For NaLiS2 (P6_3/mmc), the biaxial strain in the (0001) plane is varied until the calculated band gap equals 1.05 eV within 0.02 eV. All runs use PBEsol in GPAW 26.7.0. Calculations are available only at the settings -3, -1.5, 0, +1.5 and +3 %.

The first run, at 0 %, gives 0.83 eV.

A second point is needed, as the value is too low but one run cannot show which way to go. At +3 %, the result is 1.04 eV.

This is close enough to the target of 1.05 eV, and the search stops.